# Screening crystals that contain scandium by Debye temperature

Which of 13 crystals that contain scandium has a Debye temperature of 581 K, within 10 K? The Debye temperature is calculated for one candidate at a time, with MACE-MPA-0 in MACE 0.3.16.

Each candidate comes with a known mean atomic mass:

| candidate | structure | mean atomic mass (u) |
|---|---|---|
| ScGa3B4O12 | R32 | 24.47 |
| Sc3TlB | Pm-3m | 70.01 |
| ScTaGa2Ag2 | Pmc2_1 | 96.85 |
| Sc2NbSbO8 | Cm | 36.05 |
| Sc3Ga4InO12 | C2/m | 36.03 |
| ScCuTe2 | P3m1 | 90.93 |
| ScAlO3 | R3c | 23.99 |
| ScZrAl6 | Fm-3m | 37.26 |
| ScP | rock salt | 37.97 |
| LuScTa2O8 | P2 | 59.15 |
| ScGaIn4N6 | C2/m | 54.83 |
| La3ScO6 | R3 | 55.77 |
| CsScWMoO8 | P3m1 | 48.80 |

We can use a trend here. Earlier results for crystals that contain scandium show that the Debye temperature is mostly lower where the mean atomic mass is higher. This points to the next candidate.

The first candidate is ScGaIn4N6. Its Debye temperature comes out at 486 K.

Below target, so the search turns to a lower mean atomic mass. ScP has 37.97 u and gives 580 K.

That is close enough to 581 K. The search ends after two runs.